The task is to find the strain along [0001] under uniaxial stress at which CaLi2SiO4 (P3_121) has a minimum direct gap of 5.194 eV, within 0.006 eV. Calculations with optB88-vdW in SIESTA 5.4.2 provide the answer. The structures come from an earlier relaxation with PBEsol, not with the method used here. You can run the calculation only at -1.2, 0, +1.2 and +2.4 %.

Run one uses 0 % and returns 5.238 eV. This lies too high. To learn which way the value moves, a second run at +2.4 % follows, giving 5.145 eV. Drawing a straight line through the last two results puts the target near +1.1 %. The run at +1.2 %, the nearest setting, gives 5.197 eV. That meets the target within the tolerance. The search ends here, after three runs.

All runs from the steps above appear in the next table, in the order in which they were made.

```
strain (%)  minimum direct gap (eV)
0                             5.238
2.4                           5.145
1.2                           5.197
```